Share of Te replaced by Se as a control on the ionisation energy of MoTe2 (single layer)

This section traces a search for the share of Te replaced by Se at which the ionisation energy of MoTe2 (single layer) equals 5.385 eV, within 0.020 eV, based on WC calculations performed in Quantum ESPRESSO. Calculations are available only at the following settings: 0, 33.3, 66.7 and 100 %.

Starting at 66.7 %, the result is 5.136 eV.
Being below the target, this result calls for a second run to fix the direction. At 33.3 %, the value is 5.017 eV.
Since the value moved in the wrong direction, we turn to 100 %, on the opposite side, which gives 5.387 eV.
With 5.387 eV at 100 %, the target is met, and the search is complete after three runs.